A formation energy of −2.5495 eV/atom, within 0.0900 eV/atom, is targeted for PbO (Pbcm) by varying the share of Pb replaced by Sr. All runs were made in the unnamed code with rVV10. Apart from 0, 25, 50, 75 and 100 %, no settings are accessible to the runs.

A first calculation was made at 50 %, giving −2.1036 eV/atom. The value is above the target. Since a single run does not show which way to go, a second one was made at 75 %, giving −2.5503 eV/atom. The result is close enough to the target of −2.5495 eV/atom, and two runs were needed in total.